Among 12 crystals of two elements, we look for one with an effective hole mass of 1.205 mₑ, to within 0.050 mₑ. Candidates are calculated one after another with r2SCAN in VASP. From earlier calculations, the candidates have the following band gaps:

```
candidate	band gap (eV)
TiO2 (I4_1/amd)	2.486
Li2O (Pn-3m)	3.288
BAs (zinc blende)	1.377
LiBr (rock salt)	6.035
ZnSe (P3m1)	1.883
MgO (wurtzite)	4.227
TlCl (CsCl type)	2.509
Li3N (P6_3/mmc)	1.743
AlSb (zinc blende)	1.490
BeO (P4_2/mnm)	8.051
Ge7C5 (R3)	0.672
CaS (rock salt)	2.824
```

For crystals of two elements, earlier results link band gap and effective hole mass: where the band gap is larger, the effective hole mass is mostly larger. This trend guides the choice.

We start with LiBr and obtain 0.917 mₑ. The result is too low. With a larger band gap of 8.051 eV, BeO is next and gives 1.238 mₑ. Its value matches the target of 1.205 mₑ within the tolerance, so this is the crystal we were looking for.